**The strain along [100] under uniaxial stress at which Ba2SrTi3O9 (Amm2) attains a given mean nearest-neighbour distance**

The question is at which strain along [100] under uniaxial stress the mean nearest-neighbour distance of Ba2SrTi3O9 (Amm2) reaches 2.044 Å, within 0.001 Å. Calculations with PBE in Quantum ESPRESSO 7.5 provide the answer. Only the settings -2.25, -1.5, -0.75 and 0 % can be examined, as the runs are restricted to these values.

The value obtained at -0.75 %, the starting point, is 2.053 Å. It is known that stretching a crystal usually moves its atoms apart. As the result so far was too high, the search continued with -1.5 %, yielding 2.048 Å. From the last two runs, a linear estimate puts the target at roughly -2.10 %. The closest setting that can be used is -2.25 %, where the value is 2.042 Å. Between -2.25 % and -1.5 %, two adjacent settings among those available, the result passes through the target of 2.044 Å without either one falling within the tolerance. Of these, -2.25 % is closer, at 2.042 Å, and linear interpolation suggests the target would be met at about -2.00 %.